### Screening films that contain aluminium for a target ionisation energy

Among 10 films that contain aluminium, a crystal with an ionisation energy of 5.047 eV, within 0.040 eV, is sought. Each candidate is calculated in turn with SCAN using VASP. Structural relaxation preceded these calculations and was carried out with r2SCAN.

Earlier calculations give the following values of band gap for the candidates.

\begin{tabular}{lrrr}
\hline
candidate & crystal structure & film & band gap (eV) \\
\hline
AlGa2Sb2As(11-20) & P3m1 & 6.4 Å & 0.29 \\
AlSb(110) & zinc blende & 13.2 Å & 0.89 \\
AlIn2AsP2(010) & Cm & 4.1 Å & 2.15 \\
Al2SiGeO7(010) & Cm & 3.9 Å & 1.74 \\
Al3InN4(010) & Cm & 8.0 Å & 1.90 \\
AlIn2As2P(010) & Imm2 & 18.7 Å & 1.19 \\
Al5AsP4(100) & Imm2 & 7.8 Å & 1.73 \\
Al4GaAsP4(11-20) & R3m & 7.8 Å & 1.64 \\
Al2O3(11-20) & R3m & 4.5 Å & 3.53 \\
AlGa2Sb3(11-20) & P3m1 & 8.8 Å & 0.79 \\
\hline
\end{tabular}

Among films that contain aluminium, those with a larger band gap have mostly had a higher ionisation energy in earlier results, and the search uses this as a guide. The first candidate is Al3InN4(010), with a calculated ionisation energy of 5.572 eV. Too high. Moving to a smaller band gap, the next candidate is AlIn2As2P(010) (1.19 eV), with a result of 5.152 eV. Linear estimation from the last two results places the target near a band gap of 1.01 eV. The closest remaining candidate is AlSb(110), at 0.89 eV, which gives 5.044 eV. This crystal therefore meets the criterion, and the search stops after three runs.